For ZrFe6Ge6 (P6/mmm), which share of Ge replaced by Si brings the maximum atomic spin moment to 1.29 μB, within 0.02 μB? Each trial is a TPSS calculation in VASP 6.6.1. All structures were first relaxed with PBEsol. The calculations here then started from them. The available settings are 0, 16.7, 50, 83.3 and 100 %. There are no runs at any other setting.

The first calculation, at 16.7 %, yields 1.46 μB.
That is too high, and one run does not tell us which way to go. So a second run at 83.3 %: it gives 1.34 μB.
The last step helped but fell short, so 100 % next. It gives 1.30 μB.
That meets the target of 1.29 μB within the tolerance, which ends the search.